# Matching a target ionisation energy within films that contain mercury

Among 9 films that contain mercury, I want one whose ionisation energy is 5.36 eV, within 0.03 eV. I run PBEsol in GPAW, one candidate after another. The band gap of every candidate is already known from earlier calculations. I list them here.

```
candidate         crystal structure                     film  band gap (eV)
ZnHgTeSe(11-20)                P3m1                    6.5 Å           1.40
CsYHgSe3(110)                  Cmcm                   12.2 Å           1.98
MgCd2HgSe4(010)                  Cm                    4.3 Å           1.91
Hg5Te3Se2(110)                    –  12 Å, Se at the surface           0.26
HgSe(11-20)                wurtzite                   10.9 Å           0.55
Hg5Te4S(100)                   Imm2                    4.5 Å           1.33
Hg2Pb3Te5(11-20)                  –  11 Å, Hg at the surface           0.22
K4HgP2(11-20)                  R-3m                    5.6 Å           0.63
Hg2TeSe(110)                 Pmc2_1                   11.6 Å           0.38
```

Previous results for films that contain mercury link band gap and ionisation energy. Those with a larger band gap mostly have a higher ionisation energy, and I choose on that basis.

I begin with Hg2Pb3Te5(11-20) and get an ionisation energy of 4.83 eV. Below target. The next choice is HgSe(11-20), with a larger band gap of 0.55 eV, giving 5.37 eV. So this is the one, and I stop here.